## Search for a specific minimum direct gap among crystals of space group F-43m

The question is which of 9 crystals of space group F-43m has a minimum direct gap of 4.4 eV, within 0.2 eV. The minimum direct gap was calculated for one candidate at a time, with PBEsol in VASP 6.6.1.

From earlier calculations, the mean nearest-neighbour distance is already available for all candidates:

\begin{tabular}{lr}
\hline
candidate & mean nearest-neighbour distance (Å) \\
\hline
BaNaZrNbO6 & 2.17 \\
Li5AsO & 2.07 \\
MgZnAl4O8 & 1.92 \\
KNaGeF6 & 1.99 \\
Li5BiO & 2.13 \\
ZrSn5N8 & 2.12 \\
Mg4ZrSnO8 & 2.01 \\
ZnSO4 & 1.54 \\
BaNaCeAsO6 & 2.10 \\
\hline
\end{tabular}

For crystals of space group F-43m, previous results indicate that the mean nearest-neighbour distance and the minimum direct gap tend to move in opposite directions: where the mean nearest-neighbour distance is larger, the minimum direct gap is mostly smaller. This informs the order of candidates.

1. The first candidate is ZrSn5N8, with a calculated minimum direct gap of 0.7 eV.
2. The value is too low. Moving to a smaller mean nearest-neighbour distance, the next candidate was MgZnAl4O8, with 1.92 Å, and it gave 4.4 eV.

This is close enough: MgZnAl4O8 gives 4.4 eV, so no further candidates were calculated.